The aim is a maximum zone-centre phonon frequency without LO shift of 256.7 cm⁻¹ (within 20.0 cm⁻¹) among 9 crystals that contain cadmium. MACE-MPA-0 calculations in MACE treat one candidate at a time.

For every candidate, mean atomic mass is known in advance:

\begin{tabular}{lr}
\hline
candidate & mean atomic mass (u) \\
\hline
Mg3Cd5O8 (Pm) & 48 \\
Cd4TeSeS2 (I-4m2) & 90 \\
EuZnCdP2 (P3m1) & 78 \\
Cd2Pb2SeS3 (P3m1) & 102 \\
Cd2SbI (R-3m) & 118 \\
Ba2CdOsC6 (Fm-3m) & 65 \\
CdCo2O3 (I-4m2) & 46 \\
MgSc2Al2CdO8 (Pm) & 29 \\
Na2CdSiO4 (C222\_1) & 31 \\
\hline
\end{tabular}

Among crystals that contain cadmium, a higher mean atomic mass has mostly gone with a lower maximum zone-centre phonon frequency without LO shift in earlier results. The choice of candidates follows this trend.

1. For MgSc2Al2CdO8, the first candidate, the calculated maximum zone-centre phonon frequency without LO shift is 672.3 cm⁻¹.
2. Since the value is too high, Cd4TeSeS2 is tried next, having a higher mean atomic mass of 90 u. It yields 232.8 cm⁻¹.
3. Following a straight line through the last two results points to a mean atomic mass of roughly 87 u. The nearest candidate, EuZnCdP2 with 78 u, gives 267.1 cm⁻¹.

Since this agrees with the target of 256.7 cm⁻¹, the search ends with this crystal.